## Finding the biaxial strain in the (110) plane that gives WO3 (ReO3 type) the wanted volume per atom

Question: at which biaxial strain in the (110) plane does WO3 (ReO3 type) reach a volume per atom of 13.285 Å³, to within 0.030 Å³? The answer comes from PET-OMAD-S calculations run in UPET. Runs exist for -3, -2, -1 and 0 % and for no other settings.

We start at 0 %, which gives 13.781 Å³. The value so far is too high. Since stretching a crystal usually gives it more volume, the next setting to try is -2 %, which gives 13.445 Å³.

From the last two runs, a linear estimate gives roughly -3.0 %. The next run is at -3 %, the nearest available, and gives 13.277 Å³. That is within the tolerance, so the search stops here.